**Selection from films that contain magnesium by ionisation energy**

Which of 11 films that contain magnesium has an ionisation energy of 5.88 eV within 0.05 eV? To answer this, the ionisation energy was calculated candidate by candidate using PBE in SIESTA. All crystal structures were relaxed beforehand with PBEsol. The band gap of each candidate, taken from earlier calculations, is listed below.

| candidate | crystal structure | film | band gap (eV) |
|---|---|---|---|
| Mg2Zn2CdS5(11-20) | R3m | 5.9 Å | 2.87 |
| MgHgO2(11-20) | P3m1 | 6.7 Å | 1.57 |
| MgZn2CdS4(11-20) | P3m1 | 9.8 Å | 2.71 |
| MgTiO3(0001) | – | 9 Å, Mg at the surface | 3.68 |
| Mg2SiSnN4(100) | I-4 | 11.8 Å | 0.22 |
| MgHg4Te5(100) | I-4m2 | 9.2 Å | 1.14 |
| Mg2ZnO3(10-10) | P-3m1 | 5.2 Å | 1.42 |
| MgZnHF3(110) | Cmcm | 4.5 Å | 6.31 |
| MgTi2GeO6(0001) | – | 9 Å, Ge at the surface | 2.48 |
| MgSiN2(100) | Pna2_1 | 10.6 Å | 2.25 |
| MgTi2SnO6(0001) | – | 9 Å, Sn at the surface | 2.88 |

Earlier results for films that contain magnesium show that those with a larger band gap mostly have a higher ionisation energy. This trend guided the choice of candidates.

1. The calculation for Mg2ZnO3(10-10), taken first, yields 5.53 eV.
2. The value lies below the target. MgSiN2(100), whose band gap is larger at 2.25 eV, was calculated next and gives 4.59 eV.
3. The result for MgSiN2(100) moved away from the target, contrary to the rule of thumb, so the band gap alone does not determine the outcome. The search was continued. Since the value falls short of the target, MgTiO3(0001) was taken next because of its larger band gap of 3.68 eV. The result is 5.89 eV.

This crystal is the one sought, and the search ends after three runs.